Using GFN1-xTB in tblite, we look for the biaxial strain in the (11-20) plane at which SiGe4Sn3 (P3m1) reaches a mean nearest-neighbour distance of 2.534 Å, allowing a deviation of 0.001 Å. We cannot choose the setting freely, because runs are possible only at -1.5, -1, -0.5 and 0 %.

The first run, at 0 %, gives 2.548 Å.
As stretching a crystal usually moves its atoms apart, and the present value is too high, the search moves towards -1 %. With this setting we obtain 2.539 Å.
Drawing a straight line through the last two results, we expect the target near -1.56 %. We run the closest available setting, -1.5 %, and obtain 2.534 Å.
With this value inside the tolerance, the search is complete after three runs.

All of the runs discussed so far are collected in the following table in the order they were carried out.

| strain (%) | mean nearest-neighbour distance (Å) |
|---|---|
| 0 | 2.548 |
| -1 | 2.539 |
| -1.5 | 2.534 |